Search over share of Y replaced by Ti for a target volume per atom in YN (rock salt)

We want to know the share of Y replaced by Ti at which YN (rock salt) has a volume per atom of 9.4 Å³, to within 0.2 Å³. The runs below were done with PET-OMAD-S in UPET 0.3.1. Keep in mind that runs exist for 0, 25, 50, 75 and 100 % only.

The search begins with a run at 25 %. The result is 13.1 Å³. The result is above the target. A single run does not tell us the direction, so a second one follows at 75 %, giving 10.6 Å³.

Drawing a straight line through the last two results, we expect the target at about 99 %. The run at 100 %, the nearest setting we can use, gives 9.3 Å³. Since this is within the tolerance, the search is complete.